# Screening crystals of space group I-4m2 for a set minimum direct gap

The task: find, among 9 crystals of space group I-4m2, a crystal whose minimum direct gap comes within 0.02 eV of 0.42 eV. GPAW computes one candidate after the other with LDA. We take the structures as relaxed with PBEsol and do not relax them again. We already know the mean atomic mass for all candidates. Here are the values.

```json
[
  {"candidate": "KLiHgTe2", "mean atomic mass (u)": 100.37},
  {"candidate": "BaCaCu4O4", "mean atomic mass (u)": 49.56},
  {"candidate": "HfSi2GeO8", "mean atomic mass (u)": 36.27},
  {"candidate": "KLiCdTe2", "mean atomic mass (u)": 82.73},
  {"candidate": "ZrSiO4", "mean atomic mass (u)": 30.55},
  {"candidate": "MgCd2SeS2", "mean atomic mass (u)": 65.37},
  {"candidate": "Ga2InP3", "mean atomic mass (u)": 57.86},
  {"candidate": "BaCu4PbO4", "mean atomic mass (u)": 66.27},
  {"candidate": "BaSrCu4O4", "mean atomic mass (u)": 54.31}
]
```

The search draws on a trend in earlier results for crystals of space group I-4m2. Those with a higher mean atomic mass mostly show a smaller minimum direct gap. The first candidate is BaCaCu4O4, and its minimum direct gap comes out at 1.69 eV. To bring the value down, we try KLiCdTe2, with a mean atomic mass of 82.73 u, which is higher. It returns 1.20 eV. Too high. We turn to KLiHgTe2, whose mean atomic mass is higher at 100.37 u, and obtain 0.43 eV. That matches the target of 0.42 eV, and the search ends after three runs.